Question: at which biaxial strain in the (0001) plane does the volume per atom of Ag (P6_3/mmc) reach 16.855 Å³, within 0.050 Å³? Calculations with EAM in LAMMPS answer it. Only the following settings are available: -4.5, -3, -1.5 and 0 %.

The search begins at 0 %, with a result of 17.159 Å³.

Because stretching a crystal usually gives it more volume and the current value is too high, the next setting to try is -1.5 %. This yields 16.858 Å³. The result is close enough to the target 16.855 Å³. No further run is needed.